Which of the crystals that contain gold has the mean nearest-neighbour distance we want?

Which of 13 crystals that contain gold has a mean nearest-neighbour distance of 2.896 Å, within 0.030 Å? I calculate the mean nearest-neighbour distance with PET-OMat-S in UPET, one candidate at a time. The following table gives the known mean atomic mass of every candidate.

```
candidate,structure,mean atomic mass (u)
AuSn,P4/mmm,157.84
AuBi,P4/mmm,202.97
CuAuTe2,R-3m,128.93
Au6TeSCl2,C2,141.24
InAu2As2P,P3m1,114.93
AgAu2Sn,P-6m2,155.13
InAu2Sb3,P3m1,145.67
Zr3Ag3Au2,Pmm2,123.90
InNi6CuAu4,Pmm2,109.87
In2Au,antifluorite,142.20
LaAu2B2,I4/mmm,110.89
GaAuAsP,Pmm2,93.15
Cu5Au3Sn8,Pm,116.14
```

To pick candidates, I rely on what earlier results show for crystals that contain gold: those with a higher mean atomic mass mostly have a larger mean nearest-neighbour distance.

1. The first candidate is Cu5Au3Sn8, and its mean nearest-neighbour distance comes out as 2.653 Å.
2. Too low. The next candidate should have a higher mean atomic mass, so I pick In2Au (142.20 u), which gives 2.878 Å.

This is the crystal I was after, which ends the search.